This search went through 14 crystals that contain cobalt to find one with a density of states near the Fermi level of 0.487 states/eV per atom, within 0.040 states/eV per atom, with the density of states near the Fermi level obtained for each candidate in turn from LDA calculations in CP2K. The calculations started from crystal structures that had been relaxed with PBE.

The table below gives the mean atomic mass of every candidate, which was known beforehand.

```json
[
  {"candidate": "AlFe2Co3", "structure": "P4/mmm", "mean atomic mass (u)": 52.6},
  {"candidate": "Co2NiSi6", "structure": "Immm", "mean atomic mass (u)": 38.3},
  {"candidate": "CoNiB2", "structure": "P4/mmm", "mean atomic mass (u)": 34.8},
  {"candidate": "CoNi3Si2Ge2", "structure": "Pm", "mean atomic mass (u)": 54.6},
  {"candidate": "Fe2Co", "structure": "Fmmm", "mean atomic mass (u)": 56.9},
  {"candidate": "Fe2CoNi", "structure": "P2/m", "mean atomic mass (u)": 57.3},
  {"candidate": "Fe3Co", "structure": "Fm-3m", "mean atomic mass (u)": 56.6},
  {"candidate": "FeCoNi2B2", "structure": "Fmm2", "mean atomic mass (u)": 42.3},
  {"candidate": "CoNi2Si6", "structure": "Immm", "mean atomic mass (u)": 38.3},
  {"candidate": "Fe3CoB2", "structure": "Fmm2", "mean atomic mass (u)": 41.3},
  {"candidate": "CoNi2Si6", "structure": "P-3m1", "mean atomic mass (u)": 38.3},
  {"candidate": "FeCo2Ni", "structure": "Cmmm", "mean atomic mass (u)": 58.1},
  {"candidate": "CoAg", "structure": "WC type", "mean atomic mass (u)": 83.4},
  {"candidate": "Co2NCl", "structure": "P3m1", "mean atomic mass (u)": 41.8}
]
```

Previous results for crystals that contain cobalt pointed to a higher density of states near the Fermi level in those with a higher mean atomic mass, and this served as the guide for the search.

We started with CoAg, which gave 1.251 states/eV per atom.

The result was above the target, and we moved to a lower mean atomic mass with FeCo2Ni (58.1 u), which gave 0.929 states/eV per atom.

That was too high, so a crystal with a lower mean atomic mass came next: FeCoNi2B2, whose mean atomic mass was 42.3 u. It gave 0.874 states/eV per atom.

With the result too high, we chose CoNiB2, whose mean atomic mass of 34.8 u was lower. Its calculation gave 0.514 states/eV per atom.

This was the crystal in question, found after four runs.